### Search over biaxial strain in the (001) plane for a target strain normal to the plane in CdCu2SnO4 (C2/m)

This section describes a search for the biaxial strain in the (001) plane that brings the strain normal to the plane of CdCu2SnO4 (C2/m) to 1.554 %, within a tolerance of 0.200 %. All runs used PBEsol in VASP 6.6.1. Runs could be performed only at -2, -1, +1 and +2 %.

We started at +1 %, which gives −1.104 %. Our value is too low. We know that a crystal that is stretched in a plane usually gets thinner across it, so the next setting to try is −2 %, and it yields 2.224 %. The linear estimate based on the last two runs is about −1.4 %. At −1 %, the nearest setting available, the result is 1.108 %. None of the settings reaches the target of 1.554 % within the tolerance. It lies between the results for the neighbours −2 % and −1 %. Of these, −1 % is closer, giving 1.108 %, and a straight line between the two results reaches the target at about −1.4 %.

To make the procedure easier to follow, the runs described above are listed here in the order they were made.

| strain (%) | normal strain (%) |
|---|---|
| 1 | −1.104 |
| −2 | 2.224 |
| −1 | 1.108 |